Calculations with PET-MAD-S 1.6, run in UPET, are used to find the biaxial strain in its plane at which WMoTe4 (single layer) has a mean nearest-neighbour distance of 2.737 Å to within 0.001 Å. Calculations are restricted to 0, +0.8, +1.6 and +2.4 %, with no values in between.

The search starts at 0 %, which gives 2.724 Å. Current value: too low. As stretching a crystal usually moves its atoms apart, the search turns to +1.6 %, which returns 2.737 Å. The result is close enough to the target, and no further runs are needed.